Task: among 11 crystals that contain gallium, find one whose band gap is 2.626 eV, within 0.100 eV. The band gap comes from LDA (VWN) calculations in FLEUR MaX-R8.1, done one at a time. The crystal structures were relaxed beforehand with r2SCAN.

The table below gives the mean atomic mass of each candidate, known in advance.

| candidate | structure | mean atomic mass (u) |
|---|---|---|
| Al3GaO6 | R-3 | 24.67 |
| GaAlN2 | P3m1 | 31.18 |
| ZnGaN2 | P-4m2 | 40.78 |
| Ga3InAs4 | P-43m | 77.96 |
| GaInP2 | P-4m2 | 61.62 |
| GaInAs2 | P-4m2 | 83.60 |
| GaWP | C2 | 94.85 |
| Sc2GaN3 | I4/mmm | 33.61 |
| NbGaF6 | R-3 | 34.58 |
| GaAlAs2 | P-4m2 | 61.64 |
| GaAuTe2 | P-3m1 | 130.47 |

Previous results for crystals that contain gallium suggest a link: a higher mean atomic mass mostly comes with a smaller band gap. The choice of candidates follows this.

The first calculation, for Sc2GaN3, gives 0.338 eV. Too low. The search moves to a lower mean atomic mass and takes Al3GaO6 (24.67 u). Its result is 4.855 eV. A straight line through the last two results reaches the target at a mean atomic mass near 29.08 u. Next is GaAlN2, closest at 31.18 u, which gives 2.896 eV. The search ends without a match. Based on the results so far and the rule that guided the search, the wanted crystal should have a mean atomic mass between 31.18 u and 33.61 u. None of the untried candidates falls in that range. The closest result was that of GaAlN2, at 2.896 eV.